# Crystals of space group P3m1: locating a crystal by its volume per atom

Among 12 crystals of space group P3m1, I searched for a volume per atom of 15.596 Å³ within 0.400 Å³, running r2SCAN in VASP 6.6.1 for one candidate at a time. Mean atomic mass is available for all candidates beforehand:

```
candidate	mean atomic mass (u)
MgZn2CdO4	41
GaSb3N4	61
CuAg2Sn	99
TiAl2Ag	52
BaGaSn4	114
Mg3Zn3SeS5	42
CdSnPbS3	89
Al3SbP2	44
In3AsPN	77
Ga6AsP2N3	50
ZrV5CN5	36
Hf3TiAl2C2	83
```

Among crystals of space group P3m1, a higher mean atomic mass has mostly gone with a larger volume per atom in earlier results, so the search uses that.

The calculated volume per atom of BaGaSn4, the first candidate, is 29.058 Å³.

That is above target. Next is Ga6AsP2N3, with a lower mean atomic mass of 50 u. Result: 15.956 Å³.

This crystal meets the target within the tolerance. Total: two runs.